At which pressure does CaCd2P2 (P-3m1) have a band gap of 0.97 eV, to within 0.01 eV? We address this with PBEsol calculations in VASP. Only the settings 0, 1.5, 3 and 6 GPa were available for the runs.

A first calculation at 0 GPa returns 0.89 eV.

Since the first setting lies at one end of the range, a result that is too low leaves only one side open. The search moves to 3 GPa. This run gives 1.03 eV.

The last two runs suggest, on a straight line, a setting of about 1.7 GPa. The closest available choice is 1.5 GPa, which gives 0.96 eV.

The result falls within the tolerance. In total, the search took three runs.